**Candidate crystals of two elements for a prescribed elastic constant C12**

The search covers 13 crystals of two elements. The target is an elastic constant C12 of 124.2 GPa with a tolerance of 6.0 GPa, and each candidate is calculated singly with MACE-MPA-0 in MACE.

The starting point is the volume per atom of each candidate, taken from earlier calculations. The table lists them.

```
candidate           volume per atom (Å³)
Ni3Si (Cu3Au type)                  10.8
MoC (zinc blende)                   12.7
AgSe3 (Im-3m)                       21.8
Si2Sn3 (R3m)                        28.8
Rh8Mo (I4/mmm)                      14.4
MnAu (CsCl type)                    16.6
ThCu2 (P6/mmm)                      19.7
TaFe3 (Cu3Au type)                  12.6
WAs (I4_1md)                        16.0
Ga2W (P6_3/mmc)                     16.4
VRh3 (Cu3Au type)                   13.9
Si4Pb (I-4m2)                       24.0
NdB6 (Pm-3m)                        10.3
```

Earlier work on crystals of two elements links the volume per atom to the elastic constant C12 inversely. Where the volume per atom is larger, the elastic constant C12 mostly falls. This guides the selection. The first candidate is VRh3. Its elastic constant C12 comes out as 185.7 GPa. This result is too high. A crystal with a larger volume per atom is taken next. This is ThCu2, with a volume per atom of 19.7 Å³, and it gives 84.7 GPa. The last two results define a straight line that meets the target at a volume per atom near 17.4 Å³. The candidate MnAu, with 16.6 Å³, comes closest. The calculation gives 111.6 GPa. A straight line through the last two results puts the target at a volume per atom of about 15.1 Å³. Of the remaining candidates, Rh8Mo comes nearest, with 14.4 Å³. It gives 126.7 GPa. It meets the target of 124.2 GPa within the tolerance. The search ends after four runs.